Which of these 12 crystals of four elements has a maximum zone-centre phonon frequency without LO shift of 134 cm⁻¹, within 20 cm⁻¹? I answered this with PET-OMAD-S calculations in UPET, one candidate after another. The candidates and their mean atomic masses, which are already known:

| candidate | mean atomic mass (u) |
|---|---|
| Mg2CdWTe6 (Pmmn) | 111.0 |
| TaNb4CN4 (Amm2) | 62.1 |
| KInTeS (Pmm2) | 78.4 |
| Y6AlGaN8 (C2/m) | 46.4 |
| SrTaP2I (Ima2) | 91.5 |
| ZrSi3Ge2C2 (P3m1) | 43.1 |
| Na2ScTlCl6 (P4/mmm) | 50.8 |
| PdPtSbAs (P3m1) | 124.5 |
| Mg2PbPBr3 (P4/mmm) | 75.2 |
| Y2Al3SiSn (Cm) | 57.9 |
| GaIn3As2P2 (Pmm2) | 78.2 |
| CaPb2BiAs (P3m1) | 147.7 |

The choice is guided by earlier results for crystals of four elements, where a higher mean atomic mass has mostly come with a lower maximum zone-centre phonon frequency without LO shift.

1. Starting with Y2Al3SiSn, I obtain a maximum zone-centre phonon frequency without LO shift of 325 cm⁻¹.
2. That is too high, so I take a crystal with a higher mean atomic mass: KInTeS, with 78.4 u. It gives 273 cm⁻¹.
3. Drawing a straight line through the two most recent results, the target corresponds to a mean atomic mass of roughly 133.2 u. Of the candidates left, PdPtSbAs (124.5 u) is nearest, and its result is 199 cm⁻¹.
4. The result is too high. Next is CaPb2BiAs, whose mean atomic mass is higher at 147.7 u, and it gives 121 cm⁻¹.

This crystal meets the target within the tolerance, and I stopped after four runs.